## The biaxial strain in the (010) plane needed for a set mean nearest-neighbour distance of GaAlAs2 (C222)

Search over biaxial strain in the (010) plane for GaAlAs2 (C222), target mean nearest-neighbour distance 2.4796 Å within 0.0020 Å, using PET-OMAD-S in UPET. Choice of setting is restricted to -1.5, 0, +1.5 and +3 %.

Run 1, at 0 %, gives 2.4564 Å. The result so far is too low, and stretching a crystal usually moves its atoms apart. +1.5 % is therefore next and gives 2.4685 Å.

By a linear estimate the target lies at about +2.9 %. Next run at +3 %, the nearest setting: 2.4808 Å. That meets the target of 2.4796 Å within tolerance after three runs. Search complete.

The runs described above are listed below in the order they were made.

```
strain (%)  mean nearest-neighbour distance (Å)
0                                        2.4564
1.5                                      2.4685
3                                        2.4808
```